# Finding the biaxial strain in the (010) plane that gives CoNiCu (C2) a set density

At which biaxial strain in the (010) plane does the density of CoNiCu (C2) come to 9.931 g/cm³, within 0.020 g/cm³? We find out with AM05 in SIESTA 5.4.2. Our data set gives results at -4.5, -3, -1.5 and 0 % only.

The first run, at -3 %, gives 9.806 g/cm³.

Physics points the way here: stretching a crystal usually lowers its density. With the value too low, we pick -4.5 %. The result is 9.924 g/cm³.

This lies within the tolerance of the target, so the search ends.